Here the target is a band gap of 0.945 eV for GeSnO4 (Cmmm), within 0.020 eV, and the quantity we vary is the pressure. Calculations are done with PBE in VASP 6.6.1. Keep in mind that calculations are available only at 0, 2.5, 5 and 7.5 GPa, so the answer has to be one of these settings.

The calculation at 2.5 GPa comes out at 0.703 eV. Since the result lies below the target and a single run shows no trend, we add a run at 7.5 GPa. It gives 0.956 eV. The result lies within the tolerance, and we are done.